### Screening crystals of space group P-6m2 by density

The aim is to find, among 13 crystals of space group P-6m2, one with a density of 12.486 g/cm³, give or take 0.500 g/cm³. Candidates are calculated one by one with PBE in GPAW.

Each candidate's mean atomic mass is already available. Here they are.

```
candidate   mean atomic mass (u)
SrMgGe                     61.52
Ta4AlGeC2                 105.93
Hf7Nb2                    159.47
PdPt5                     180.30
KZn4PO3                    42.18
CaMg4Sc                    30.38
LiMgCo12P8                 44.83
Cu2PdSn                    88.06
BaNa2SnO4                  45.75
TaW2N3                     98.44
Al3Cu3Ir2                  82.00
In2AgAuSn2                128.65
Y4Sb2S3                    77.26
```

The choice is guided by a trend seen earlier for crystals of space group P-6m2: those with a higher mean atomic mass tend to have a higher density.

1. First up is In2AgAuSn2, which gives 8.905 g/cm³.
2. Too low, so the next pick has a higher mean atomic mass. That is Hf7Nb2, at 159.47 u, and it comes out at 12.318 g/cm³.

This crystal meets the target, so the search is done.